This section searches for the strain along [010] under uniaxial stress that gives CrWN2 (Pmm2) a transverse strain of 0.40 %, within 0.04 %, using PBE in SIESTA. In this workflow the setting can take the values -2, -1, +1 and +2 % and nothing in between.

The search begins with a run at −1 %, which gives 0.20 %.
So far the result is too low, and a crystal that is stretched in one direction usually shrinks across it. The search therefore moves to −2 %, on the side that corrects this, and obtains 0.40 %.
With that, the target is reached within the tolerance and the workflow stops.